Calculations with PBE in GPAW were used to find the thickness of a film with (11-20) faces giving Nb2CO (P-6m2) a work function of 4.01 eV, within 0.01 eV. No runs were possible between or beyond the listed settings, which were 4.5, 6, 7.5 and 9 Å.

The run at 7.5 Å came first and gave 3.98 eV. The value was too low. With only one run, the direction was unknown, so a second run followed at 4.5 Å, giving 3.65 eV. The step had led away from the target, and a run on the other side at 9 Å gave 4.01 eV. The value lay within the tolerance, which ended the search.